For 13 crystals of space group P4/nmm, the density is computed one by one with PBE+D3(BJ) using VASP, until a value of 7.83 g/cm³ within 0.10 g/cm³ is found. The following table gives the mean atomic mass, already known, for every candidate.

| candidate | mean atomic mass (u) |
|---|---|
| HfSiS | 80 |
| Sb2Se | 107 |
| BaSnF4 | 55 |
| SrPbF4 | 62 |
| SrHCl | 41 |
| Sb2S | 92 |
| BiIO | 117 |
| ZrGeTe | 97 |
| SrHI | 72 |
| ZrSnTe | 113 |
| InP | 73 |
| Sb2Se2O | 83 |
| LiMgBi | 80 |

Among crystals of space group P4/nmm, those with a higher mean atomic mass have mostly been found to have a higher density as well. The choice is guided accordingly.

Starting with Sb2Se, the result is 7.04 g/cm³.

The value falls short of the target. Next, BiIO is chosen for its higher mean atomic mass (117 u), and 8.01 g/cm³ is obtained.

A straight line through the last two results puts the target at a mean atomic mass of about 115 u. Of the candidates left, ZrSnTe comes nearest, at 113 u. It gives 7.87 g/cm³.

This is the crystal that was sought, and the search ends after three runs.